### Crystals that contain titanium screened for a target maximum zone-centre phonon frequency without LO shift

We search 13 crystals that contain titanium for a maximum zone-centre phonon frequency without LO shift of 347.1 cm⁻¹, within 20.0 cm⁻¹. Each candidate needs its own calculation. These use PET-OMat-S in UPET.

The table below lists the volume per atom of each candidate from earlier calculations.

```
candidate    structure  volume per atom (Å³)
Ti2AlGa           Cmmm                 15.98
TiCu2Ag        Heusler                 14.34
TiAl4CoNi2          Pm                 14.21
TiAl4W            F222                 15.90
TiMoSiC            R3m                 13.05
TiNb3Co8          P3m1                 12.55
TiAl10W           P312                 15.78
Pr2TiZnO6        Fm-3m                 12.30
ZrTi2CrN4         P2/m                 10.09
TiTaN2            Imm2                 10.35
ScTi2BiO6       P4/mmm                 11.94
Ti2NbAl12Mo     P4/mmm                 15.66
TiTaMo2         P4/mmm                 16.36
```

Earlier results for crystals that contain titanium show a trend. Those with a larger volume per atom mostly have a lower maximum zone-centre phonon frequency without LO shift. We use this to choose the next candidate.

1. We start with ScTi2BiO6. The result is 742.0 cm⁻¹.
2. We are above the target. Next is TiTaMo2, with a larger volume per atom of 16.36 Å³. Its result is 267.5 cm⁻¹.
3. A linear estimate from the last two results points to a volume per atom near 15.62 Å³. The closest remaining candidate is Ti2NbAl12Mo (15.66 Å³). The result is 360.0 cm⁻¹.

This crystal meets the tolerance. The search ends after three runs.